### Which of the crystals that contain tellurium reaches a wanted minimum direct gap

Among 10 crystals that contain tellurium, I search for a minimum direct gap of 0.571 eV within 0.090 eV, using LDA in FLEUR for one candidate after another. I used structures that had been relaxed beforehand with PBE.

For all candidates, the mean atomic mass is known in advance:

| candidate | mean atomic mass (u) |
|---|---|
| Pb4TeSeS2 (P2/m) | 137.44 |
| CdPbTeS (R3m) | 119.82 |
| BeTe (wurtzite) | 68.31 |
| MgTe (zinc blende) | 75.95 |
| Ba2TeO (R-3m) | 104.56 |
| ZnPbTe2 (P6_3mc) | 131.94 |
| Pb8TeSeS6 (R-3m) | 128.53 |
| BeTe (zinc blende) | 68.31 |
| MgTe (rock salt) | 75.95 |
| Mg3Te2Se (P3m1) | 67.85 |

In earlier results for crystals that contain tellurium, the minimum direct gap mostly falls as the mean atomic mass rises, so a higher mean atomic mass points to a smaller minimum direct gap. I picked candidates on that basis.

1. I start with Ba2TeO, whose minimum direct gap comes out at 1.440 eV.
2. Too high, so next comes Pb8TeSeS6 with a higher mean atomic mass of 128.53 u, giving 0.401 eV.
3. A linear estimate from the last two results points to a mean atomic mass near 124.61 u. The closest remaining candidate is CdPbTeS, at 119.82 u, which gives 1.215 eV.

I am ending the search without a match. From the results so far and the rule that guided the search, the crystal I want should have a mean atomic mass between 119.82 u and 128.53 u, but none of the untried candidates falls in that range. The closest result was that of Pb8TeSeS6, at 0.401 eV.